At which biaxial strain in the (0001) plane does the volume per atom of Ti2GeC (P6_3/mmc) reach 13.664 Å³, within 0.020 Å³? Calculations with MACE-MPA-0 in MACE 0.3.16 can answer this. Runs were possible at a fixed set of settings only. These were 0, +1, +2 and +3 %.

The first run is at 0 %. It gives 13.374 Å³. The current value is too low. Here the physics helps, since stretching a crystal usually gives it more volume. The next setting is therefore +2 %. It gives 13.666 Å³.

That meets the target of 13.664 Å³, so the search is over. Between the runs, interpolation places the exact target of 13.664 Å³ at around +1.99 %.